To find a crystal with an effective electron mass of 0.25 mₑ, within 0.02 mₑ, candidates from a set of 13 crystals that contain oxygen are calculated one by one. The calculations use r2SCAN in VASP 6.6.1. Structural relaxation was done beforehand with r2SCAN+rVV10, and the values here were calculated on those structures.

Previous calculations provide the minimum direct gap of each candidate. They are summarised in the table below.

| candidate | structure | minimum direct gap (eV) |
|---|---|---|
| B2O3 | R-3c | 5.799 |
| TaSn2BiO6 | Pmm2 | 1.980 |
| Ge2OF2 | C2/m | 3.669 |
| WMoO6 | Pmn2_1 | 2.650 |
| ZnSnO2 | P4mm | 2.172 |
| Sc2Ge2O5 | P-3m1 | 1.124 |
| MgSnO2 | P4/nmm | 2.308 |
| In2Ge2O5 | P-3m1 | 0.637 |
| Lu2Ge2O5 | P-3m1 | 1.012 |
| Mg2ZnGe3O6 | Pm | 1.972 |
| Mg2ZnSn3O6 | Pm | 1.634 |
| CdH2O2 | P-3m1 | 2.645 |
| Ge3Sn5O8 | P4mm | 0.935 |

The choice of candidates is guided by earlier results for crystals that contain oxygen. In these, a larger minimum direct gap has mostly come with a larger effective electron mass.

1. For the first candidate, ZnSnO2, the calculation gives 0.50 mₑ.
2. The last result is too high, so a crystal with a smaller minimum direct gap is next: Ge3Sn5O8, whose minimum direct gap is 0.935 eV. It gives 0.26 mₑ.

It matches the target of 0.25 mₑ, so the search ends here.